This search goes through 13 crystals that contain arsenic, calculating the entropy at 298 K of each in turn with PET-OMAD-S in UPET 0.3.1, until one reaches 24.3 J/(K·mol of atoms) within 0.7 J/(K·mol of atoms). Listed below: the known mean atomic mass of all candidates.

| candidate | structure | mean atomic mass (u) |
|---|---|---|
| Al2GaAs2P | P3m1 | 51 |
| NiAsSe | P2_13 | 71 |
| In3As2P | I-4m2 | 88 |
| KZnAs | P6_3/mmc | 60 |
| Y2BiAs | P4/mmm | 115 |
| VAs | NiAs type | 63 |
| Al4Sb3As | P-43m | 69 |
| Ga2AsP | I-42d | 61 |
| Al4AsP3 | P-4m2 | 34 |
| TaAs | I4_1md | 128 |
| Al3As2N | Cmc2_1 | 41 |
| Si2As2O | Cmc2_1 | 44 |
| ScAs | rock salt | 60 |

The choice is guided by earlier results for crystals that contain arsenic: where the mean atomic mass is higher, the entropy at 298 K is mostly higher too. First up: Al2GaAs2P, with an entropy at 298 K of 27.9 J/(K·mol of atoms). Since the result exceeds the target, Al4AsP3 follows, with a lower mean atomic mass of 34 u, and yields 23.2 J/(K·mol of atoms). From the last two results, a straight line points to a mean atomic mass near 38 u. Running Al3As2N, at 41 u, gives 22.5 J/(K·mol of atoms). The result for Al3As2N moved away from the target, against the rule of thumb, so mean atomic mass is not all that counts. The search goes on. With the value too low, Si2As2O is tried next for its higher mean atomic mass of 44 u. Result: 24.6 J/(K·mol of atoms). With a result matching 24.3 J/(K·mol of atoms), this crystal is the one looked for. It took four runs.